# Finding the thickness of a film with (010) faces that gives Al2Ga2AsP3 (Cm) the ionisation energy we want

Suppose we want the ionisation energy of Al2Ga2AsP3 (Cm) to be 5.71 eV, give or take 0.01 eV. What thickness of a film with (010) faces is needed? Calculations with PBE, using the unnamed code, will tell us. We are limited to a fixed set of settings here, namely 3.9, 5.9, 7.9 and 9.8 Å, so no other values can be chosen.

Starting at 7.9 Å, we obtain 5.47 eV.

This is below the target. To see which way to move, we need a second run, so we try 3.9 Å and get 5.71 eV.

This lies within the tolerance, so the search is finished after two runs.